Matching a target volume per atom within a set of crystals that contain titanium

A search is made among 9 crystals that contain titanium for a volume per atom of 10.9 Å³, within 0.2 Å³. One candidate at a time is calculated, with MACE-MPA-0 in MACE 0.3.16. For guidance, the already known mean atomic mass of every candidate is tabulated below.

```
candidate     structure  mean atomic mass (u)
TiFeTe     half-Heusler                    77
TiCr2MoN4          P2/m                    38
MgTiN2            I-42d                    25
TiMoC2             R-3m                    42
TiTaSiGe           Pmmn                    82
TiAl3Pt2          P-3m1                    86
Sr2HfTiO6          C2/m                    50
TiVMnCo            P4mm                    53
TiPtSiP          P4/nmm                    76
```

Among crystals that contain titanium, a higher mean atomic mass has mostly gone with a larger volume per atom in earlier results. The choice is guided by this.

For TiPtSiP, taken first, the volume per atom is 15.0 Å³. Too high. Next comes TiMoC2, whose mean atomic mass is lower (42 u). Result: 10.3 Å³. A straight line through the last two results puts the target at a mean atomic mass of about 46 u. Of those left, Sr2HfTiO6 comes nearest (50 u) and gives 13.1 Å³. The search ends without a match. From the results so far and the rule of the search, the wanted crystal should have a mean atomic mass between 42 u and 50 u, but none of the untried candidates falls in that range. The closest result was that of TiMoC2, at 10.3 Å³.